The question is which of 15 films with (001) faces reaches an electron affinity of 0.83 eV, within 0.10 eV. We answer it by calculating one candidate after the other with HSE06 in VASP 6.6.1. Before these calculations, the structures were relaxed with a different method, PBEsol. Earlier calculations have already provided the band gap for all candidates. They are collected in the following table.

```
candidate    crystal structure                     film  band gap (eV)
InCl(001)                    –   9 Å, In at the surface          2.278
BiAsO4(001)             I4_1/a                   11.6 Å          3.909
HfO2(001)               rutile                    4.8 Å          3.867
MgGeO3(001)               C2/c                   10.2 Å          4.181
KF(001)              rock salt                   16.0 Å          6.727
KSbO2(001)                C2/c                   11.5 Å          2.864
NaBH4(001)            P4_2/nmc                   14.5 Å          6.929
CdS(001)             rock salt                   13.6 Å          0.990
Si(001)                diamond         10.9 Å, H-capped          1.852
KNa2I3(001)                  –  10 Å, Na at the surface          4.494
ZrTiO4(001)               P2/c                   10.2 Å          3.881
PbTe(001)                    –  10 Å, Pb at the surface          1.224
LiGaO2(001)           I4_1/amd                    6.4 Å          2.986
CaTiO3(001)               Pnma                    5.3 Å          4.634
CdSb(001)                 Pbca                    8.5 Å          1.165
```

Earlier results for films with (001) faces show that those with a larger band gap mostly have a smaller electron affinity. We use this to guide the choice.

First we calculate CaTiO3(001) and find 2.42 eV. Since we are above the target, we choose a crystal with a larger band gap. NaBH4(001), at 6.929 eV, gives 0.79 eV. This value is within the tolerance, so this crystal is the one we wanted.